The aim is a crystal among 12 carbon-doped crystals whose maximum gap near the Fermi level is 1.318 eV, within 0.060 eV. The maximum gap near the Fermi level is obtained with r2SCAN in the unnamed code for one candidate after another. Earlier calculations provide the distance to the site's neighbours of all candidates. They are listed here.

```
candidate    crystal structure                     defect  mean distance to neighbours (Å)
Ca3LiMgB3N6               R-3m  C-doped, cell of 28 atoms                            1.422
Ca2SnO4                   Pbam  C-doped, cell of 56 atoms                            2.104
Ga3As2P                  I-4m2  C-doped, cell of 30 atoms                            2.022
Si3Ge3N8                   P-6  C-doped, cell of 42 atoms                            1.852
Si5GeN8                     Pm  C-doped, cell of 28 atoms                            1.821
CuSbS2                    Pnma  C-doped, cell of 32 atoms                            2.026
Al4Ga4As3P5                 Cm  C-doped, cell of 32 atoms                            2.034
CuInS2                   I-42d  C-doped, cell of 32 atoms                            2.036
SnS2                     Fd-3m  C-doped, cell of 24 atoms                            2.233
InAlN2                      Cm  C-doped, cell of 32 atoms                            2.081
Sn3N4                     P31c  C-doped, cell of 28 atoms                            2.110
SnS                       Pnma  C-doped, cell of 32 atoms                            2.188
```

Earlier results for carbon-doped crystals show that those with a larger distance to the site's neighbours mostly have a smaller maximum gap near the Fermi level. This trend guided the choice of candidates.

For C-doped CuSbS2, the first candidate, the maximum gap near the Fermi level comes out as 0.732 eV.

With the value too low, the next candidate is C-doped Si5GeN8, with a smaller distance to the site's neighbours (1.821 Å). It yields 2.881 eV.

Linear estimation places the target at a distance to the site's neighbours near 1.970 Å. Among the candidates left, C-doped Ga3As2P lies nearest, at 2.022 Å, and its result is 1.460 eV.

Expected range for the distance to the site's neighbours: 2.022 Å to 2.026 Å, from the results so far and the search rule. Target: 1.318 eV. No untried candidate falls inside this range. Nearest computed value: 1.460 eV, for C-doped Ga3As2P.